# Setting the strain normal to the plane of NaAlSi (P4/nmm) by way of the biaxial strain in the (001) plane

At which biaxial strain in the (001) plane does the strain normal to the plane of NaAlSi (P4/nmm) reach -0.536 %, within 0.100 %? Calculations with PBE+D3(BJ) in GPAW should answer this. The choice is limited to -2, -1, +1 and +2 %. Settings in between can't be run.

Run one is at -2 % and yields 1.107 %. We are too high at the moment. Since a crystal that is stretched in a plane usually gets thinner across it, -1 % is the sensible next step. It comes out at 0.553 %. Drawing a straight line through the last two results gives roughly +1.0 %. The nearest setting we can use is +1 %, and it gives -0.526 %. Close enough to the target of -0.536 %. The search ends after three runs.